**Screening crystals that contain lanthanum for a given formation energy**

The aim is to find which of 13 crystals that contain lanthanum has a formation energy of -3.339 eV/atom, to within 0.100 eV/atom. The formation energy is calculated for one candidate at a time with PBEsol in the unnamed plane-wave code.

The table below lists the known mean atomic mass of each candidate.

| candidate | mean atomic mass (u) |
|---|---|
| LaCdIr (P-62m) | 147.8 |
| Ba2LaSbO6 (Fm-3m) | 63.1 |
| La2Pd2Bi (P4/mbm) | 139.9 |
| LaPd5 (P6/mmm) | 111.8 |
| La2Mn2O7 (Fd-3m) | 45.4 |
| LaNbPb2O6 (Pmm2) | 74.2 |
| La3NbO7 (Pnma) | 56.5 |
| KLaSn2Se6 (P4/mmm) | 88.9 |
| KLaCrO3 (Imm2) | 46.3 |
| LaAl3Pd2 (P6/mmm) | 72.1 |
| La2ScAlO6 (P-6m2) | 44.6 |
| La2ScInO6 (P2_1/c) | 53.4 |
| LaPd2 (P6/mmm) | 117.2 |

The choice is guided by earlier results for crystals that contain lanthanum, in which a higher mean atomic mass usually accompanies a higher formation energy.

The first candidate is La2ScInO6, whose formation energy comes out at -3.091 eV/atom.

This is too high, so a crystal with a lower mean atomic mass comes next: La2ScAlO6, whose mean atomic mass is 44.6 u. It gives -3.322 eV/atom.

This is the crystal that was sought, and the search ends here.